PBEsol calculations in Quantum ESPRESSO 7.5 are used to find the biaxial strain in the (0001) plane at which the mean nearest-neighbour distance of SiC (wurtzite) equals 1.894 Å to within 0.002 Å. Runs are available at -1.5, -0.75, 0, +0.75 and +1.5 % and at no other settings.

Starting at 0 %, we get a result of 1.883 Å.

The value obtained so far is too low. Since stretching a crystal usually moves its atoms apart, the next run uses +0.75 %, which gives 1.894 Å. This is within the tolerance, so the search is complete.